We ask at which strain along [001] under uniaxial stress the volume per atom of Nb3Os (Pm-3n) reaches 17.32 Å³, within 0.01 Å³, and answer with SevenNet-l3i5 calculations in SevenNet. Runs are available at -1, 0, +1 and +2 % and at no other setting.

The search begins at 0 %, which gives 17.36 Å³. With the value too high, the study turns to the side that the physics favours, because stretching a crystal usually gives it more volume. It runs -1 % and obtains 17.33 Å³. This falls inside the tolerance, and no further run is needed.